### Which biaxial strain in the (001) plane gives the wanted volume per atom for AlGa2As3 (I-4m2)

I look for the biaxial strain in the (001) plane that gives AlGa2As3 (I-4m2) a volume per atom of 22.5 Å³, within 0.1 Å³. Method: r2SCAN, run in VASP. I can only run the calculation at -2.4, -1.2, 0, +1.2 and +2.4 %.

I begin with 0 % and get 22.8 Å³. So far the result is too high. I know that stretching a crystal usually gives it more volume. That points to -2.4 %, and there I got 22.2 Å³. A linear estimate gives about -1.2 %. I take -1.2 %, the nearest setting, and get 22.5 Å³. That is within the tolerance, so I stop here.